Among 12 point defects in crystals that contain nitrogen, we seek one whose defect formation energy equals 8.34 eV within 0.10 eV, evaluating the candidates one after another with PBEsol in Quantum ESPRESSO. Earlier calculations provide the maximum shift of a host atom for every candidate, as summarised below.

```
candidate  crystal structure                                                                             defect  max. shift of a host atom (Å)
TiMoN2                 P-3m1                                                       Ti vacancy, cell of 35 atoms                          0.134
Sc5InN6                 P2/m                                          N vacancy (site 1 of 4), cell of 23 atoms                          0.153
Ge3N4                  Fd-3m                                                  Li interstitial, cell of 29 atoms                          0.257
HfTi2N3                P-3m1                                N vacancy (next to 3 Hf and 3 Ti), cell of 23 atoms                          0.068
YIn2N3                 P-3m1                                         N vacancy (next to 6 In), cell of 23 atoms                          0.010
ScIn3N4               P4/mmm  In vacancy (site 2 of 2), −3% biaxial strain in the (001) plane, cell of 31 atoms                          0.153
AlGaInN3                P3m1                                  Ga-on-Al antisite (site 2 of 2), cell of 36 atoms                          0.052
GaN                 wurtzite                                                  Ga interstitial, cell of 37 atoms                          0.879
YScN2                     Cm                                   Sc-on-Y antisite (site 3 of 3), cell of 36 atoms                          0.079
Zr3HfN4                 R-3m                                                       Hf vacancy, cell of 31 atoms                          0.108
Zr3N4                  I-43d                                                        N vacancy, cell of 27 atoms                          0.162
TiVCN                 P4/mmm                                                        N vacancy, cell of 31 atoms                          0.131
```

The choice of candidates was guided by earlier results for point defects in crystals that contain nitrogen, in which a larger maximum shift of a host atom mostly came with a higher defect formation energy.

The first candidate is the Ti vacancy in TiMoN2, whose defect formation energy comes out as 4.35 eV.

The value falls short of the target, so the next candidate has a larger maximum shift of a host atom. This is the Ga interstitial in GaN, with 0.879 Å, and it gives 8.33 eV.

Since this result lies within the tolerance, the crystal is the one sought, and no further candidates were needed.